Mean nearest-neighbour distance of Y2ZnRh (P4/mmm) as a function of biaxial strain in the (001) plane

The target is a mean nearest-neighbour distance of 3.0302 Å ± 0.0030 Å for Y2ZnRh (P4/mmm). The required biaxial strain in the (001) plane is found from PBE runs in GPAW. The accessible settings are restricted to -3, -1.5, 0, +1.5 and +3 %.

Starting at 0 % gives 3.0127 Å. With the value too low, the next step follows from physics: stretching a crystal usually moves its atoms apart. Hence +3 %, giving 3.0469 Å. From a straight line through the last two points, the target lies near +1.5 %. The run at +1.5 %, closest to it, yields 3.0292 Å. The result lies within tolerance, so the search stops after three runs.